Adjusting strain along [0001] under uniaxial stress to reach a specified maximum atomic spin moment in Mn3Al3Ir2 (P-6m2)

The aim is to find the strain along [0001] under uniaxial stress at which Mn3Al3Ir2 (P-6m2) has a maximum atomic spin moment of 3.400 μB, within 0.010 μB. Each run is a PBE calculation in VASP 6.6.1. The choice of setting is restricted to -2, -1, 0, +1 and +2 %.

Starting at 0 % gives 3.306 μB. Too low. To find the direction, a second run follows at -2 %, giving 3.219 μB.

A straight line through the last two runs reaches the target at about +2.2 %. The nearest available setting is +2 %, which gives 3.457 μB. A linear estimate from the last two runs puts the target near +1.0 %. The next run is at +1 %, the closest setting available, and gives 3.394 μB. This matches the target within tolerance. Four runs in total.

The runs are summarized below in the order in which they were performed.

| strain (%) | max. spin moment of an atom (μB) |
|---|---|
| 0 | 3.306 |
| -2 | 3.219 |
| 2 | 3.457 |
| 1 | 3.394 |